The aim is to set the pressure so that MgCu4Sn (F-43m) reaches a density of 8.63 g/cm³, to within 0.05 g/cm³. Calculations with RPBE+D3 in VASP are used for this. Bear in mind that the runs are limited to 0, 4, 8 and 16 GPa.

Run one, at 0 GPa, returns 7.60 g/cm³.

The result so far is too low. Physics gives a guide here: pressure raises the density. Following it, we choose 4 GPa and obtain 7.91 g/cm³.

A straight line through the last two runs reaches the target at about 13.3 GPa. The nearest setting available is 16 GPa. It gives 8.63 g/cm³.

Done. At 16 GPa we get 8.63 g/cm³, which meets the target of 8.63 g/cm³.